The question is which of 13 crystals that contain niobium reaches a transverse speed of sound of 3.24 km/s within 0.08 km/s. Calculations with SevenNet-l3i5 in SevenNet address one candidate at a time.

The table lists the mean atomic mass of each candidate, known beforehand.

| candidate | structure | mean atomic mass (u) |
|---|---|---|
| Nb2Co7WMo3 | R3m | 82.3 |
| TaNb3N4 | P2_1/m | 64.5 |
| Nb5Al2C3 | R-3m | 55.5 |
| TaNbAg2O6 | R-3 | 58.6 |
| NbMo | CsCl type | 94.4 |
| Ta2NbV2C5 | Immm | 61.7 |
| NbW2C3 | Cm | 82.8 |
| Ti3Nb3Al2C4 | P-3m1 | 43.7 |
| Ti3NbCo8 | R3m | 59.0 |
| Hf3NbN4 | Pm-3m | 85.6 |
| Nb2VB6 | R-3m | 33.5 |
| Ta2NbSi6 | C222 | 69.3 |
| Ta3NbIr4 | I4/mmm | 175.6 |

Among crystals that contain niobium, a higher mean atomic mass mostly goes with a lower transverse speed of sound, according to earlier results. The search uses this. The first candidate is Nb2Co7WMo3, with a transverse speed of sound of 2.89 km/s. That is too low. Next comes a crystal with a lower mean atomic mass: Ta2NbSi6, at 69.3 u. It gives 3.25 km/s. This crystal is the one sought. Search complete.